This search determined the biaxial strain in the (0001) plane at which the volume per atom of KAlSiO4 (P6_3) equalled 14.70 Å³ within 0.05 Å³, using PET-OMat-S in UPET. The runs were restricted to the following settings: -2, -1, 0, +1 and +2 %.

At -2 %, the starting point, the result was 14.46 Å³. The result up to this point was too low. Because stretching a crystal usually gives it more volume, the setting was changed to 0 %. This gave 14.97 Å³. A linear estimate from the last two runs gave about -1.1 %, and the calculation was therefore made at -1 %, the nearest setting, yielding 14.71 Å³. This was within the tolerance, and the search ended.

The runs were entered in the following table in the order in which they were performed.

| strain (%) | volume per atom (Å³) |
|---|---|
| -2 | 14.46 |
| 0 | 14.97 |
| -1 | 14.71 |